This entry records a search among 10 crystals that contain nitrogen for a band gap of 2.7 eV, within 0.1 eV. I run LDA in CP2K for one candidate at a time. Before these calculations I relaxed the structures with PBE. Below are the candidates with their known mean atomic mass.

| candidate | structure | mean atomic mass (u) |
|---|---|---|
| Al3In5N8 | Cm | 48 |
| Sc5PN4 | I4/m | 31 |
| Al5GaN6 | R32 | 24 |
| Mg2SiGeN4 | Pc | 26 |
| GaIn3N4 | P3m1 | 59 |
| Sc6GaInN8 | Fmm2 | 35 |
| La4PN3 | Pm-3m | 79 |
| YScIn2N4 | Fmmm | 52 |
| Al4GaBN6 | Cm | 23 |
| Sc3InN4 | Fmmm | 38 |

The choice is guided by earlier results for crystals that contain nitrogen, where a higher mean atomic mass has mostly come with a smaller band gap.

My first calculation is for La4PN3. The result is 0.0 eV.

Too low, so I move to a lower mean atomic mass and pick Al3In5N8 (48 u). The result is 0.8 eV.

The value falls short, so the next candidate is Al5GaN6, with the lower mean atomic mass of 24 u. I get 2.8 eV.

This crystal meets the target within the tolerance, and I stopped after three runs.